At what biaxial strain in its plane does the effective hole mass of BiSbTe3 (single layer) come to 0.418 mₑ (within 0.080 mₑ)? To find out, we ran PBE calculations in CP2K. The structures used here come from an earlier relaxation with PBEsol. Only a fixed set of settings is available for runs, namely -1, -0.5, 0, +0.5 and +1 %.

We start at +1 % and get 0.670 mₑ. The first run already used the setting at one end of the range, and the result came out too high. That leaves only the settings on one side, so the next run uses 0 %, which gives 0.653 mₑ.

That moved in the right direction, just not far enough. The next run is at -0.5 %, with a result of 0.651 mₑ. Right direction, but still short of the target. We continue to -1 % and get 0.258 mₑ. So the target of 0.418 mₑ is bracketed by two neighbouring settings, -1 % and -0.5 %, without either being close enough. The closest result is 0.258 mₑ, for -1 %. A linear estimate between the two puts the crossing at about -0.80 %.